Objective: identify which of 9 films that contain tellurium has an electron affinity of 4.10 eV, within 0.04 eV. The electron affinity is calculated for one candidate at a time with rev-vdW-DF2 in VASP. Prior to these calculations, all structures were relaxed with PBEsol. The candidates and their band gap, as obtained in earlier calculations:

\begin{tabular}{lrrr}
\hline
candidate & crystal structure & film & band gap (eV) \\
\hline
Pb2TeS(110) & P4/mmm & 12.6 Å & 0.523 \\
In2TeS(100) & Pmn2\_1 & 6.3 Å & 0.191 \\
PbTe(001) & rock salt & 9.7 Å & 0.742 \\
InTlTe2(101) & I4/mcm & 8.1 Å & 0.829 \\
LiSbTe2(100) & P-42\_1m & 7.3 Å & 0.845 \\
Ge3TeSeS(010) & Cm & 7.9 Å & 0.738 \\
Ge4Sn2Te3Se3(010) & Cm & 12.5 Å & 0.437 \\
TeSe5(100) & C2 & 15.8 Å & 0.356 \\
ZnTe(10-10) & wurtzite & 14.8 Å & 1.532 \\
\hline
\end{tabular}

For films that contain tellurium, earlier results indicate that band gap and electron affinity mostly move in opposite directions: a larger band gap goes with a smaller electron affinity. This relation is used to select candidates. Run 1, Ge4Sn2Te3Se3(010): 4.30 eV. Above target. Selecting a larger band gap: Pb2TeS(110), band gap 0.523 eV, result 4.10 eV. The result agrees with the target of 4.10 eV within the tolerance. This crystal is therefore the one sought, found after two runs.